### How I found the pressure for a chosen density in SrZrTi2O6 (P4/mmm)

To find the pressure that brings the density of SrZrTi2O6 (P4/mmm) to 5.313 g/cm³ (within 0.020 g/cm³), I ran a series of MACE-MPA-0 calculations in MACE 0.3.16. My runs are limited to 0, 4, 8, 12 and 16 GPa, with nothing in between.

At 0 GPa the first calculation gives 5.205 g/cm³. At this point the value is too low. Since pressure raises the density, I moved to 4 GPa, which gave 5.311 g/cm³. That meets the target within the tolerance, after two runs.